The aim here is to find the biaxial strain in the (0001) plane at which VAlC2 (P3m1) has a volume per atom of 11.266 Å³, to within 0.020 Å³, using PBE in VASP. Runs can be carried out at -1, 0, +1 and +2 % but not in between or beyond these settings.

Our first run is at 0 % and gives 11.403 Å³. It is well established that stretching a crystal usually gives it more volume. With the current value too high, the sensible next choice is -1 %, and it yields 11.278 Å³. That is within the tolerance, so the search stops here.